**Searching crystals of two elements for a chosen transverse speed of sound**

The target is a transverse speed of sound of 4.4 km/s, with a tolerance of 0.1 km/s. There are 11 crystals of two elements to choose from. We calculate them one at a time, with rigid-ion Morse in LAMMPS 22 Jul 2025.

The next table shows one known value per candidate. It is the volume per atom, taken from earlier calculations.

```
candidate    structure  volume per atom (Å³)
BaO          rock salt                 20.81
SnO2            rutile                 11.97
NiO          rock salt                  9.19
SrO          NiAs type                 17.17
SiO2            rutile                  8.35
ZnO          rock salt                  9.05
SrO           P6_3/mmc                 20.99
SrO        zinc blende                 23.18
SrO          rock salt                 17.03
MgO          rock salt                  9.53
SnO2              Pbcn                 11.85
```

Here is a useful pattern from earlier results. Among crystals of two elements, the transverse speed of sound is mostly lower when the volume per atom is larger. This guides the search. Let us begin with SrO (P6_3/mmc). Its transverse speed of sound is 1.8 km/s. The result is below what we want. We turn to SnO2 (Pbcn), which has a smaller volume per atom of 11.85 Å³. Its calculation gives 4.0 km/s. A linear estimate from the last two results places the target near a volume per atom of 10.19 Å³. The closest remaining candidate is MgO, at 9.53 Å³, giving 5.4 km/s. After three runs, the search has not found the crystal it was looking for. The search rule and the results so far both point to a volume per atom between 9.53 Å³ and 11.85 Å³. We checked the remaining candidates against this range. None of them falls inside it. For comparison, the closest result was 4.0 km/s, for SnO2 (Pbcn).